# Search over strain along [100] under uniaxial stress for a specified band gap of AlInP2 (P-4m2)

The question is at which strain along [100] under uniaxial stress the band gap of AlInP2 (P-4m2) reaches 1.17 eV, within 0.02 eV. Calculations with PBEsol in VASP 6.6.1 are used to answer it. Only the settings -3.6, -2.4, -1.2 and 0 % were available for the calculations.

A first calculation was made at 0 %. It gave 1.50 eV.

Because the first run was made at the extreme setting and its result was too high, the search can proceed in one direction only. The run at -1.2 % followed and gave 1.40 eV.

A linear estimate from the last two results places the target near -4.0 %. The run at -3.6 %, the closest setting available, gave 1.17 eV.

The result agrees with the target of 1.17 eV within the tolerance, so no further runs are needed. The search took three runs.